Which biaxial strain in the (111) plane puts the strain normal to the plane of Si3N4 (I-43d) at -1.090 %, within 0.100 %? Calculations with PBE in the unnamed plane-wave code settle it. Runs are only available at -3, -1.5, +1.5 and +3 %.

At +1.5 % the result is -0.604 %. The value is too high, and since a crystal that is stretched in a plane usually gets thinner across it, the next run uses +3 %. It gives -1.144 %. Close enough to -1.090 %, so that ends the search after two runs.